I looked for the biaxial strain in the (010) plane that brings the electronic permittivity of ScAlN2 (C2/m) to 8.17, within 0.01, using PBEsol in the unnamed plane-wave code and trying one setting after another. Runs are possible only at -1.6, -0.8, 0, +0.8 and +1.6 %, so that is the set of settings to choose from.

My starting point was 0 %, and the result there was 8.10. The value was too low. A single run says nothing about the direction, so the second run went to -0.8 %, where the result was 8.08.

The change went the wrong way, so I turned around and ran +0.8 %. That gave 8.13. The last two runs, joined by a straight line, point to about +2.08 %. I ran the nearest setting available, +1.6 %, which came out at 8.17. Since this lies within the tolerance, the search was complete after four runs.

To keep things in one place, I have collected all of those runs below, in the order they were made.

```
strain (%)  electronic relative permittivity
0                                       8.10
-0.8                                    8.08
0.8                                     8.13
1.6                                     8.17
```